**Searching crystals that contain magnesium for a target volume per atom**

Target: a volume per atom of 18.89 Å³ ± 0.50 Å³, sought among 11 crystals that contain magnesium. Each candidate is a separate PET-OMAD-S calculation in UPET 0.3.1. The candidates and their previously known mean atomic mass are listed here.

| candidate | mean atomic mass (u) |
|---|---|
| Mg2CdSe2S (Cmc2_1) | 58.5 |
| Mg2TlHgPt2Si2 (P3m1) | 112.5 |
| RbKMg2F6 (Fm-3m) | 28.7 |
| Mg3ZnHg2Te6 (P3m1) | 108.8 |
| MgCdSn2PbS5 (I4mm) | 74.2 |
| Mg3Sb2P4 (P-43m) | 48.9 |
| MgZnP2C2 (Pmm2) | 29.3 |
| Mg4Te2SeS (P1) | 57.9 |
| MgPdSb (half-Heusler) | 84.2 |
| SrMg3Se4 (Pm-3m) | 59.6 |
| Li3MgIn4 (P-4m2) | 63.1 |

Among crystals that contain magnesium, a higher mean atomic mass has mostly gone with a larger volume per atom in earlier results. The search used this as a guide.

1. Starting with Mg2CdSe2S, the calculated volume per atom is 25.57 Å³.
2. As the result exceeds the target, the next candidate has a lower mean atomic mass. RbKMg2F6 (28.7 u) yields 13.07 Å³.
3. Draw a straight line through the last two results. It reaches the target near a mean atomic mass of 42.6 u. The closest remaining candidate is Mg3Sb2P4 (48.9 u), and it gives 25.03 Å³.
4. On a linear estimate the target corresponds to a mean atomic mass of about 38.5 u. Among those left, MgZnP2C2 lies closest with 29.3 u. Its result is 16.48 Å³.

The search was closed at this point. Its rule, together with the values found so far, narrows the mean atomic mass of the crystal sought to between 29.3 u and 48.9 u. None of the candidates still untried lies within that range, and the closest result remains MgZnP2C2's, at 16.48 Å³.